Search over 9 crystals of space group Cmc2_1 that contain nitrogen. Target lattice parameter c: 5.1032 Å within 0.0500 Å. Each candidate is a separate LDA calculation in SIESTA. The mean atomic mass is already known for every candidate:

```
candidate  mean atomic mass (u)
Sc2GaN3                      34
Ga3P2N                       48
LiGe2N3                      32
Al3BN4                       18
Ga3As2N                      62
LiSi2N3                      18
Si2N2O                       20
Ti2SN2                       31
Ti2N2O                       28
```

The search relies on earlier results for crystals of space group Cmc2_1 that contain nitrogen. In these, the lattice parameter c is mostly larger where the mean atomic mass is higher.

First: Ga3P2N. Result: 5.8808 Å.

That is too high. Next comes a crystal with a lower mean atomic mass: Si2N2O, at 20 u. It gives 4.8089 Å.

Drawing a straight line through the last two results gives a mean atomic mass of about 28 u. Ti2N2O, at 28 u, is the nearest candidate left. Its result is 5.3991 Å.

Search closed with no hit. Lower bound on mean atomic mass: 20 u. Upper bound: 28 u. Both come from the results so far and the rule behind the search. The untried candidates all lie outside these bounds. Nearest result: Si2N2O, 4.8089 Å.